Finding the pressure at which Si3Ge (R3m) reaches a set minimum direct gap

Using PBEsol in Elk, runs at several settings of pressure are made until the minimum direct gap of Si3Ge (R3m) lies within 0.01 eV of 1.12 eV. At settings other than 0, 1, 2, 3 and 4 GPa, no runs are possible.

Run one is made at 0 GPa and gives 1.05 eV. Result of the first run: too low, at an extreme setting. That leaves the settings on one side only. Next: 1 GPa, which gives 1.09 eV. By a linear estimate from the last two runs, the target lies near 1.8 GPa. The closest setting available, 2 GPa, gives 1.13 eV. Here the result meets the target of 1.12 eV within the tolerance, and the search is finished.

All runs described above are listed below in the order in which they were made.

```json
[
  {"pressure (GPa)": 0, "minimum direct gap (eV)": 1.05},
  {"pressure (GPa)": 1, "minimum direct gap (eV)": 1.09},
  {"pressure (GPa)": 2, "minimum direct gap (eV)": 1.13}
]
```